Finding the biaxial strain in the (001) plane at which LaC2 (I4/mmm) reaches a given Fermi velocity

The question was which biaxial strain in the (001) plane gave LaC2 (I4/mmm) a Fermi velocity of 7.187 ×10⁵ m/s, within 0.010 ×10⁵ m/s. It was answered with calculations using rev-vdW-DF2 in VASP 6.6.1. Structural relaxation had been done earlier with PBEsol, and those structures were used as input. Runs were possible only at the following settings: -1, 0, +1 and +2 %.

The search began at 0 %, which gave 7.272 ×10⁵ m/s. Being too high, the first result alone did not indicate which way to move. A second run at +2 % gave 7.120 ×10⁵ m/s. The last two runs, joined by a straight line, pointed to about +1.1 %. At +1 %, the closest available setting, the result was 7.191 ×10⁵ m/s. This met the tolerance, and no further runs were needed. In total, three runs were made.